Which of 11 crystals of space group F-43m has an elastic constant C12 of 20 GPa, within 4 GPa? The elastic constant C12 is calculated for one candidate at a time with CHGNet 0.3.0 in the chgnet package. For each candidate, the mean nearest-neighbour distance is already known from previous calculations:

| candidate | mean nearest-neighbour distance (Å) |
|---|---|
| ZnCdCo4O8 | 1.954 |
| Be5Au | 2.284 |
| TiZn4SiO8 | 1.858 |
| CdCo4HgO8 | 1.988 |
| PtTeS | 2.522 |
| Be5Pd | 2.244 |
| MoTeS | 2.530 |
| NaLaTaAlO6 | 2.082 |
| NaLuCo4O8 | 1.970 |
| CdCo4CuO8 | 1.950 |
| CsRbGeF6 | 2.143 |

For crystals of space group F-43m, previous calculations show a trend: as the mean nearest-neighbour distance rises, the elastic constant C12 mostly falls. A larger mean nearest-neighbour distance therefore suggests a lower elastic constant C12. Starting with Be5Pd, we obtain an elastic constant C12 of 83 GPa. This is too high, so a crystal with a larger mean nearest-neighbour distance is next: MoTeS, with 2.530 Å. It gives 21 GPa. Its value matches the target of 20 GPa within the tolerance, so this is the crystal the search looked for.